At which shear strain between [001] and [110] does the minimum direct gap of Li3Sb (Fm-3m) reach 2.070 eV, within 0.020 eV? This is answered by calculations with PBEsol in VASP 6.6.1. The possible settings for a run are limited to 0, +1.8, +3.6 and +5.4 %, so the answer has to be found among these values.

Run 1 is made at +1.8 %. It gives 2.365 eV.

This is too high. One run does not show which way to move, so a second run is made at 0 %. It gives 2.451 eV.

The value moved away from the target. We therefore go to the other side, to +5.4 %, and obtain 2.062 eV.

The deviation from the target is now within the tolerance. The search therefore ends after three runs.

Interpolation between the calculated points suggests that 2.070 eV is met exactly at about +5.30 %.

Each run mentioned above appears once in the table below, in the order of execution.

| strain (%) | minimum direct gap (eV) |
|---|---|
| 1.8 | 2.365 |
| 0 | 2.451 |
| 5.4 | 2.062 |